To find which of 14 crystals of space group C2 has a transverse speed of sound of 1.62 km/s within 0.08 km/s, calculations with PBEsol in the unnamed code were carried out candidate by candidate.

The candidates are listed below together with their volume per atom, as determined in earlier calculations.

```
candidate      volume per atom (Å³)
Al2Ga4P5N                    18.296
MgZnSi2Sb2As2                25.220
Ga3AsP2O12                   13.249
Li2In4Bi2SeS3                27.345
Li2Al2SeS3                   20.342
Ti2SiGeO8                    20.471
Li2In2SeS3                   23.198
Ga3In2N5                     12.871
Zn2Ge2SbP3                   21.539
Li2Ga2SeS3                   20.480
Hf6Ta2Si2GeC                 16.724
YScTa2O8                     11.470
ZnAg2SiSe2S2                 21.692
GeSn3Se8                     29.566
```

Among crystals of space group C2, a larger volume per atom has been found in earlier results to go mostly with a lower transverse speed of sound, and the choice of candidates was guided accordingly.

The search was begun with Li2Ga2SeS3, for which 2.48 km/s was obtained. A crystal with a larger volume per atom was needed after this high value, and Li2In4Bi2SeS3, at 27.345 Å³, was calculated, giving 1.57 km/s. The search was accordingly concluded, this crystal being the one that was looked for.